Using PBE0 in VASP, we calculate the band gap of 11 crystals that contain chlorine one by one until one comes within 0.2 eV of 3.2 eV. All geometries were relaxed with PBEsol beforehand. We already have the mean atomic mass for each candidate, so we list it here:

```
candidate             mean atomic mass (u)
Cs8BrN2Cl (F-43m)                    100.6
Li3ICl2 (I4/mmm)                      36.4
CsPb2Cl5 (I4/mcm)                     90.6
CuAgCl2 (P-4m2)                       60.6
Ca6As2Br3Cl3 (P-4m2)                  52.6
CsPbCl3 (Pnma)                        89.3
Rb2Pb2IBr2Cl3 (Pmm2)                  97.8
Rb2Sn2BrCl5 (Cmmm)                    66.6
CaCl2 (Pnnm)                          37.0
MgTlCl3 (P6_3/mmc)                    67.0
Li3BrCl2 (I4/mmm)                     28.6
```

Among crystals that contain chlorine, a higher mean atomic mass has mostly gone together with a smaller band gap in earlier results, which helps guide the choice here.

1. The first candidate is CaCl2, and its band gap comes out as 7.8 eV.
2. That is too high, so we pick a crystal with a higher mean atomic mass next: CsPbCl3, whose mean atomic mass is 89.3 u. It gives 5.0 eV.
3. Too high, so the next candidate should have a higher mean atomic mass. We take Cs8BrN2Cl (100.6 u) and get 0.5 eV.
4. From the last two results, a straight line suggests a mean atomic mass of about 93.8 u. Among the remaining crystals, CsPb2Cl5 with 90.6 u is closest. It gives 5.5 eV.
5. A linear estimate based on the last two results lands at a mean atomic mass of about 95.2 u. The nearest remaining candidate, Rb2Pb2IBr2Cl3 (97.8 u), gives 3.1 eV.

The result falls inside the tolerance, so this crystal is the one we were after.